This search looks for the strain along [1-100] under uniaxial stress that gives Fe2TeSe (P-6m2) a Fermi velocity of 2.544 ×10⁵ m/s, to within 0.006 ×10⁵ m/s. Each run is a PBEsol calculation in SIESTA 5.4.2. Calculations are available only at -3, -1.5, 0, +1.5 and +3 %.

At -1.5 %, the first result is 2.594 ×10⁵ m/s. This exceeds the target. A second run is needed to find the direction. At 0 %, the value is 2.639 ×10⁵ m/s. A linear estimate from the last two runs puts the target near -3.2 %. The closest setting is -3 %, which gives 2.546 ×10⁵ m/s. This is close enough to the target. The search took three runs in all.